For ScAlO3 (Pnma), we look for the strain along [001] under uniaxial stress that gives a density of 4.245 g/cm³, accepting a deviation of 0.005 g/cm³. The runs are done with LAMMPS at the rigid-ion Morse level. The runs can only be carried out at the following settings: -3, -1.5, 0, +1.5 and +3 %.

We begin with -1.5 %, which yields 4.220 g/cm³. Known from physics: stretching a crystal usually lowers its density. With the current value too low, the search moves to -3 % and obtains 4.242 g/cm³. The result is within the tolerance, which completes the search. In total we made two runs.